### The thickness of a film with (11-20) faces that gives BeTe (wurtzite) a chosen band gap

Runs with PBE in Quantum ESPRESSO 7.5 search for the thickness of a film with (11-20) faces that brings the band gap of BeTe (wurtzite) to 2.14 eV, within 0.04 eV. Runs are possible only at 4, 8, 12 and 16 Å.

Starting at 4 Å yields 2.89 eV. Already at an end of the range, the first run gave a value that is too high. That leaves settings on one side only. Next is 8 Å, which gives 2.43 eV.

Right direction, too short a step. Moving on to 16 Å gives 2.17 eV. With 2.17 eV, the run at 16 Å meets the target. This took three runs in all.

Listed here in chronological order are all the runs just described.

<table>
<tr><th>thickness (Å)</th><th>band gap (eV)</th></tr>
<tr><td>4</td><td>2.89</td></tr>
<tr><td>8</td><td>2.43</td></tr>
<tr><td>16</td><td>2.17</td></tr>
</table>